# Matching a target shear modulus among crystals that contain arsenic

The question is which of the 11 crystals that contain arsenic reaches a shear modulus of 39.21 GPa within 3.00 GPa. Each candidate gets its own calculation with PET-OMat-S in UPET. For each candidate, the mean nearest-neighbour distance is already known from earlier calculations. The values follow.

| candidate | structure | mean nearest-neighbour distance (Å) |
|---|---|---|
| Cd2Ge2Bi2AsP | C2 | 2.5704 |
| In4SbAsP2 | P-4m2 | 2.6496 |
| GaIn3Sb3As | Pmm2 | 2.7533 |
| AlB3As2P2 | Fmm2 | 2.0763 |
| Ca3Ag3AsP2 | P3 | 2.7926 |
| Ga6As3P2N | P31m | 2.2452 |
| Cs3SbAsI9 | P3m1 | 3.1862 |
| TaNb3As2P2 | Cm | 2.5680 |
| Al2Ga2As3P | Fmm2 | 2.4285 |
| GaIn2SbAs2 | I-4m2 | 2.6467 |
| Al3Ga2As2N3 | Cm | 2.1282 |

The candidates are crystals that contain arsenic. In earlier results for such crystals, a larger mean nearest-neighbour distance mostly went with a lower shear modulus. This rule guides the search. The first candidate is In4SbAsP2. Its shear modulus comes out at 24.71 GPa. The result is below the target, so a crystal with a smaller mean nearest-neighbour distance comes next. This is Al2Ga2As3P, with 2.4285 Å. Its result is 41.21 GPa. Its value meets the target of 39.21 GPa. This is the crystal that was looked for.